## Adjusting the biaxial strain in the (0001) plane until Na3ICl2 (P-3m1) has the required minimum direct gap

Goal: find the biaxial strain in the (0001) plane at which Na3ICl2 (P-3m1) has a minimum direct gap of 2.981 eV (±0.008 eV). All runs used PBE in Quantum ESPRESSO. Runs are only available at 0, +0.8, +1.6 and +2.4 %.

A first run at 0 % gives 2.955 eV. Since the starting run used an extreme setting and fell short, everything left lies on one side of it. +1.6 % is next and gives 3.036 eV.

A straight line through the last two runs reaches the target at about +0.51 %. The nearest available setting is +0.8 %, which gives 2.997 eV. Neither 0 % nor +0.8 % gets within the tolerance of the target, although 2.981 eV lies between their results and no setting exists between them. +0.8 % is closest with 2.997 eV, and interpolating between the two gives about +0.50 %.